Out of 12 crystals of space group P-6m2 that contain sulfur, we want the one with a volume per atom of 19.8 Å³, give or take 0.8 Å³. Each candidate gets its own PBE run in the unnamed plane-wave code. Here's the mean atomic mass of each candidate. That part is known already.

<table>
<tr><th>candidate</th><th>mean atomic mass (u)</th></tr>
<tr><td>GaSi2S2</td><td>38.00</td></tr>
<tr><td>Ru2S3</td><td>59.66</td></tr>
<tr><td>KHfS2</td><td>70.43</td></tr>
<tr><td>MgCdS4</td><td>44.16</td></tr>
<tr><td>CdHgS2</td><td>94.28</td></tr>
<tr><td>In2SiS</td><td>72.45</td></tr>
<tr><td>HfSnTeS3</td><td>86.83</td></tr>
<tr><td>ZnCd2SeS2</td><td>72.22</td></tr>
<tr><td>Be2S</td><td>16.69</td></tr>
<tr><td>Hf7S</td><td>160.19</td></tr>
<tr><td>MgBe2SeS2</td><td>30.90</td></tr>
<tr><td>In2TeS</td><td>97.32</td></tr>
</table>

Earlier results on crystals of space group P-6m2 that contain sulfur tell us something. Mean atomic masses and volumes per atom mostly rise together there. A higher mean atomic mass points to a larger volume per atom. That guides the search. First candidate: MgBe2SeS2. Result: 16.1 Å³. The value is too low, so we move to a higher mean atomic mass. We take MgCdS4 (44.16 u) and get 28.4 Å³. Draw a straight line through the last two results. Target at a mean atomic mass of about 34.89 u. So we take GaSi2S2, whose mean atomic mass is 38.00 u. That gives 26.3 Å³. So the search ends without a match. From what we have seen, and from the rule we used, the right crystal would have its mean atomic mass between 30.90 u and 38.00 u. No remaining candidate has that. The closest was MgBe2SeS2, with 16.1 Å³.